To see where the lattice parameter a of ZrRuSi (P-62m) comes to 6.867 Å within 0.010 Å, I varied the share of Ru replaced by W and calculated each case with MACE-MPA-0 in MACE. Any run I do has to be at one of 0, 33.3, 66.7 and 100 %, as no other settings are possible.

I began with 0 %, which gave 6.775 Å.

The value from my first run was too low, and that run had used the last setting available in that direction. That left one side only, so I tried 33.3 % and got 6.860 Å.

That falls within the tolerance, so I did not need further runs. It took two runs in all.